To find the biaxial strain in the (110) plane that gives BaTiO3 (cubic perovskite) a band gap of 1.807 eV (within 0.010 eV), I ran a series of PBEsol calculations in Quantum ESPRESSO 7.5. Only the following settings can be run: -4.5, -3, -1.5 and 0 %.

I started at -1.5 %, which gives 1.769 eV. The result falls short of the target, but one point gives no direction. A run at -4.5 % gives 1.559 eV. The direction was wrong. Going the other way, to 0 %, the result is 1.802 eV. That counts as a match for the target, and the search is finished after three runs.